We look for the biaxial strain in the (010) plane at which SnSiO4 (Cmmm) has a volume per atom of 10.226 Å³. A result within 0.010 Å³ of this counts as a match. All runs use PBE in GPAW. Only the following settings are open to us for calculations: 0, +0.5, +1 and +1.5 %. Any answer must come from one of these.

The search starts at +1.5 %, where the result is 10.492 Å³. The value so far is too high. We know that stretching a crystal usually gives it more volume, so the next setting should lie on the side this points to. We try +1 %, which gives 10.399 Å³. A straight line through the last two runs reaches the target at about +0.07 %. The nearest setting available is 0 %, and it gives 10.220 Å³. This is close enough to the target of 10.226 Å³, so the search ends after three runs.